Setting the lattice parameter a of ZrTi4Nb3N8 (R3m) by adjusting the pressure

Here I determine the pressure at which ZrTi4Nb3N8 (R3m) reaches a lattice parameter a of 3.0470 Å, within 0.0030 Å, by calculation with r2SCAN in the unnamed plane-wave code. Runs are only possible at 0, 5, 10 and 20 GPa.

I start at 0 GPa, which gives 3.0634 Å. With the value too high, I use the fact that pressure usually shortens the lattice parameters and pick 5 GPa next. This gives 3.0468 Å. That is close enough to the target of 3.0470 Å, and I stop.